Target: a formation energy of -3.155 eV/atom, within 0.100 eV/atom. Candidates: 10 crystals of four elements. I calculate them one by one with r2SCAN, in VASP. Earlier calculations give the mean nearest-neighbour distance of each candidate:

| candidate | structure | mean nearest-neighbour distance (Å) |
|---|---|---|
| CsRb3Ga4S8 | C2 | 2.6006 |
| BaZrB2O6 | R-3 | 1.5898 |
| Zn3InAs2P | P-6m2 | 2.4830 |
| ZnIn2Te2Se2 | Fmm2 | 2.5723 |
| Ti2Co3PtIr2 | C2/m | 2.6205 |
| Sr2SiGeO6 | Pmma | 1.9977 |
| Y2Cu3BiO6 | C2/m | 1.9417 |
| TiMoSiGe | P-6m2 | 2.5824 |
| Ta4FeTe4Se4 | F-43m | 2.5500 |
| AlInPO5 | P1 | 1.6768 |

Earlier results for crystals of four elements show that those with a larger mean nearest-neighbour distance mostly have a higher formation energy. I use this to choose candidates. Starting with TiMoSiGe: -0.275 eV/atom. The result is above the target, so the next pick has a smaller mean nearest-neighbour distance. That is BaZrB2O6, with 1.5898 Å, and it gives -3.206 eV/atom. So this is the one, and I stop here.